Calculations with PBE, run in Quantum ESPRESSO 7.5, are used to find the strain along [001] under uniaxial stress that brings the mean nearest-neighbour distance of NaBr (rock salt) to 3.0153 Å, allowing 0.0009 Å either way. Any answer has to come from a short list, since runs are available at 0, +1, +2 and +3 % and nowhere in between.

We begin at 0 %, which yields 3.0210 Å.

The search began at an extreme setting, and the result came out too high. That leaves settings on one side only. Trying +2 % next gives 3.0092 Å.

The linear estimate from the two latest runs is about +1.0 %. Running at +1 %, the nearest possible setting, gives 3.0150 Å.

That is within the tolerance, so the search stops here.